### Selection of crystals of four elements by maximum zone-centre phonon frequency without LO shift

Question: which of 9 crystals of four elements has a maximum zone-centre phonon frequency without LO shift of 628.8 cm⁻¹, within 10.0 cm⁻¹? Method: PBEsol in VASP, one candidate per run.

The table lists the mean nearest-neighbour distance of each candidate, taken from earlier calculations.

```
candidate,mean nearest-neighbour distance (Å)
YNi2B2C (I4/mmm),1.847
Sr2BiSbO6 (C2/m),2.135
ZrTiPb2Se6 (Cm),2.539
CaZnSeS (R3m),2.444
YSc3In2N6 (C2/m),2.264
Al3GaSbAs3 (Pmm2),2.494
Na4TlBrCl4 (R-3m),2.869
NbCrSiC (Pmm2),2.197
YSc2In3N6 (C2/m),2.262
```

Earlier data on crystals of four elements link the mean nearest-neighbour distance to the maximum zone-centre phonon frequency without LO shift. A larger mean nearest-neighbour distance there mostly means a lower maximum zone-centre phonon frequency without LO shift. This directs the search. First candidate: CaZnSeS, with a maximum zone-centre phonon frequency without LO shift of 303.5 cm⁻¹. Too low. NbCrSiC is chosen next for its smaller mean nearest-neighbour distance of 2.197 Å. The result is 623.2 cm⁻¹. That is close enough to 628.8 cm⁻¹. This crystal is the one looked for.